**Setting the mean nearest-neighbour distance of Cr2CuO4 (spinel) through the biaxial strain in the (111) plane**

For Cr2CuO4 (spinel), the aim is to find the biaxial strain in the (111) plane at which the mean nearest-neighbour distance becomes 1.9902 Å, within 0.0005 Å. This was done with PBE, using VASP 6.6.1. Keep in mind that we can run it at -0.75, 0, +0.75 and +1.5 %, and at no other setting.

The first setting tried was -0.75 %, and it gave 1.9821 Å. Up to now the value is too low. It is known that stretching a crystal usually moves its atoms apart. Following that, the search moves on to 0 %, where the result is 1.9877 Å.

The result moved towards the target but didn't reach it, so I went on to +0.75 %, which gave 1.9900 Å. That meets the target within the tolerance, so there was no need to go further. In all, the search used three runs.